Matching a wanted effective hole mass within a set of crystals of space group C2/m

Which of 11 crystals of space group C2/m has an effective hole mass of 2.2 mₑ, within 0.1 mₑ? The effective hole mass is calculated for one candidate at a time with r2SCAN+D3(BJ) in VASP. For each candidate, the band gap has already been calculated. These values are as follows.

```
candidate   band gap (eV)
Bi6Te7Se2            0.75
GaInS2               1.58
W2Se3S               1.05
GaTe                 1.29
TiGeTe6              0.38
TeCl                 1.04
AsPTe3               0.34
AlTe                 1.78
ZrHf3Se8             0.74
ZrHfMo4O16           3.37
MoTeSe               0.91
```

The selection is guided by a trend seen in earlier results for crystals of space group C2/m: those with a larger band gap tend to have a larger effective hole mass.

Calculation begins with MoTeSe, which gives 1.2 mₑ. The result is too low, so a crystal with a larger band gap is taken next: GaInS2, with a band gap of 1.58 eV. It gives 0.4 mₑ. GaInS2 does not follow the expected trend: its result lies further from the target. This shows that band gap is not all that counts. The search continues. Since the value falls short of the target, the next candidate has a larger band gap. This is ZrHfMo4O16 (3.37 eV), which yields 2.2 mₑ. Since the value is sufficiently close to the target of 2.2 mₑ, this is the crystal that was being looked for. The search required three runs.